This section searches 9 crystals that contain tellurium for one with an effective hole mass of 0.110 mₑ, within 0.009 mₑ, calculating one candidate at a time with PBE in VASP 6.6.1. The crystal structures were relaxed with PBEsol before these calculations. Known values of minimum direct gap, from earlier calculations, are collected in the table below for all candidates.

| candidate | minimum direct gap (eV) |
|---|---|
| Zn3HgTe4 (P6_3mc) | 0.75 |
| MgCd4Te2Se3 (R3m) | 0.41 |
| MgZnCdTe3 (P6_3mc) | 1.05 |
| Mg2CdHgTe4 (Cm) | 1.05 |
| Na2TeO3 (Pma2) | 3.22 |
| Zn6Te5Se (C2) | 1.22 |
| Mg3HgTe3S (Pmm2) | 1.16 |
| Ge5Te4S (Cm) | 0.46 |
| AgBiTeSe (R3m) | 0.92 |

Since earlier results for crystals that contain tellurium show a larger effective hole mass mostly where the minimum direct gap is larger, the candidates are chosen with this in mind. A first calculation, for Ge5Te4S, yields an effective hole mass of 0.069 mₑ. With the value below the target, AgBiTeSe is tried next for its larger minimum direct gap of 0.92 eV. The result is 0.259 mₑ. The next candidate, Zn3HgTe4, has a smaller minimum direct gap (0.75 eV), as the last result was too high. It gives 0.165 mₑ. After three runs, the search ends without a match. The results and the guiding rule place the minimum direct gap of the wanted crystal between 0.46 eV and 0.75 eV, but no candidate not yet tried lies in that interval. Closest result: Ge5Te4S, with 0.069 mₑ.